# Which of the crystals that contain calcium has the wanted formation energy?

We search 11 crystals that contain calcium for a formation energy of -0.5949 eV/atom, within 0.1000 eV/atom, using SevenNet-0 calculations in SevenNet, one candidate after another. Earlier calculations give the mean nearest-neighbour distance of each candidate, listed in the table below.

```
candidate  structure  mean nearest-neighbour distance (Å)
Ca4OF6      P4_2/nmc                                 2.31
CaLaBi        I4/mmm                                 3.26
Ca4Bi2O       I4/mmm                                 2.73
Ca6SeSO4       P-3m1                                 2.55
BaCaTi2O6       Pmm2                                 2.03
Ca3BiPO8         R3m                                 1.89
CaCu2Se2       P-3m1                                 2.57
Ca3In2Bi4       Pnnm                                 3.10
Ca3AsPO8         R3m                                 1.79
CaMgTe4       P2_1/c                                 2.87
SrCaRu2O6       Amm2                                 2.11
```

Among crystals that contain calcium, earlier results show that a larger mean nearest-neighbour distance mostly goes with a higher formation energy. We use this to choose the next candidate.

As a first candidate, SrCaRu2O6 gives -1.7920 eV/atom. Since the result is too low, we pick a crystal with a larger mean nearest-neighbour distance, namely CaCu2Se2 (2.57 Å), and get -0.8412 eV/atom. From a linear estimate based on the last two results, the target lies near a mean nearest-neighbour distance of 2.69 Å. We take Ca4Bi2O (2.73 Å) and get -1.5333 eV/atom. The result for Ca4Bi2O moved away from the target, against the rule of thumb, so mean nearest-neighbour distance is not all that counts. The search goes on. With the value below the target, Ca3In2Bi4 is chosen for its larger mean nearest-neighbour distance of 3.10 Å. It yields -0.5652 eV/atom. Here the search ends, since this is the crystal we wanted.